**Finding the biaxial strain in the (0001) plane that gives KInS2 (R-3m) a target band gap**

I look for the biaxial strain in the (0001) plane at which the band gap of KInS2 (R-3m) comes to 1.98 eV, within 0.01 eV, using PBEsol in VASP 6.6.1. The available settings are -0.75, 0, +0.75 and +1.5 %, and I have no runs between them.

The run at 0 % comes first and gives 1.94 eV. Too low so far. Since a single run does not fix the direction, I run at +0.75 % as well and get 1.90 eV. Drawing a straight line through the last two results, I expect the target at about -0.75 %. At -0.75 %, the nearest setting, I get 1.98 eV. That is close enough to the target of 1.98 eV, and the search ends here.

All runs mentioned so far are summarized below, in the order they were done.

| strain (%) | band gap (eV) |
|---|---|
| 0 | 1.94 |
| 0.75 | 1.90 |
| -0.75 | 1.98 |